In this exercise, the longitudinal speed of sound of 15 crystals that contain bismuth is calculated one at a time with PET-MAD-S 1.6 in UPET until one comes within 0.10 km/s of 5.40 km/s.

Earlier calculations give the mean nearest-neighbour distance of each candidate, listed in the table below.

```
candidate              mean nearest-neighbour distance (Å)
SrLaBi (I4/mmm)                                     3.4489
Ca2Bi (I4/mmm)                                      3.2698
AgBiF4 (Pmn2_1)                                     2.3423
In2AgBiSe2 (I-4m2)                                  2.6963
In2CuBiSe2 (I-4m2)                                  2.5985
Pd4Bi4TeSe3 (R3)                                    2.7073
BaBi2 (P6/mmm)                                      3.3946
Sr2Pb2Bi3Cl3 (Cm)                                   3.0363
AuPdSn6Bi2 (P2)                                     2.8483
BiSbO4 (Cmmm)                                       2.0496
ScInBiN3 (I4mm)                                     2.2750
Cs4LiAgBi2 (C2/m)                                   3.3451
KSnBi (P6_3mc)                                      3.2068
In3Ag3BiSb (Pm)                                     2.8351
InIrBi (half-Heusler)                               2.8243
```

The choice is guided by earlier results for crystals that contain bismuth, where a lower longitudinal speed of sound is mostly found together with a larger mean nearest-neighbour distance.

We start with In2CuBiSe2. Its longitudinal speed of sound comes out as 3.41 km/s. With the value below the target, BiSbO4 is chosen for its smaller mean nearest-neighbour distance of 2.0496 Å. It yields 5.42 km/s. The search among the candidates therefore ends with this crystal, whose result lies within the tolerance.